We want to find the share of P replaced by Sb at which Ga5AsP4 (I-4) has a density of 4.222 g/cm³, within 0.050 g/cm³. To find it, we use calculations with PBE, carried out in VASP. Calculations are available only at the following settings: 0, 25, 50, 75 and 100 %.

We start at 50 % and obtain 4.897 g/cm³.

This lies above the target. To learn which way the value moves, we add a run at 25 %, and it gives 4.611 g/cm³.

Since the last step helped but did not go far enough, the next run is at 0 %. It gives 4.253 g/cm³.

This lies close enough to the target, and we stop here.